## On the biaxial strain in its plane at which VSbC2 (single layer) attains a prescribed minimum optical phonon frequency

At what biaxial strain in its plane does the minimum optical phonon frequency of VSbC2 (single layer) come to 104 cm⁻¹, within a tolerance of 1 cm⁻¹? This is settled by calculations at the PET-MAD-S 1.6 level in UPET. Calculations are, however, available only at -1.2, 0, +1.2 and +2.4 %, so the answer must be drawn from these settings alone.

We begin at 0 %, which gives 100 cm⁻¹. The result lies below the target, but one run cannot indicate the direction to move. A second run at +2.4 % gives 107 cm⁻¹. A straight line through the last two runs reaches the target at about +1.4 %. The nearest available setting is +1.2 %, which gives 104 cm⁻¹. This agrees with the target of 104 cm⁻¹ to within the tolerance, and the search ends after three runs.